The question here is which of 11 crystals that contain oxygen has a minimum direct gap of 5.9 eV, within 0.1 eV. We calculate the minimum direct gap for one candidate at a time, using G0W0@PBE in VASP. Before these calculations, the structures were relaxed with a different method, PBE. Each candidate's mean atomic mass is already available and is shown in the table.

```
candidate   structure  mean atomic mass (u)
Ba2TeO           R-3m                 104.6
GeO2         P4_12_12                  34.9
HfTiO4          P-4m2                  48.4
Na2TaNbO6      P4/mmm                  41.6
LiBiO3           R-3c                  52.8
Ba2NbAlO6       Fm-3m                  49.1
BaSrHfTiO6      F-43m                  54.7
AlInO3            R32                  38.0
HfSiO4          F-43m                  45.1
Ta2O5            Cmmm                  63.1
ScBiTeO2         I4mm                  82.7
```

In crystals that contain oxygen, as earlier results show, the minimum direct gap mostly decreases as the mean atomic mass becomes higher. This served as our guide in the search.

The first candidate is Ba2TeO, and its minimum direct gap comes out as 2.6 eV. Since the value is too low, the next choice is Ta2O5, with a lower mean atomic mass of 63.1 u. Its result is 4.0 eV. The last result falls short, so we go to AlInO3, where the mean atomic mass is lower (38.0 u). The calculation gives 4.3 eV. The result is below the target. We therefore pick GeO2, whose mean atomic mass is lower at 34.9 u, and obtain 5.8 eV. Since this crystal meets the target, we stop here.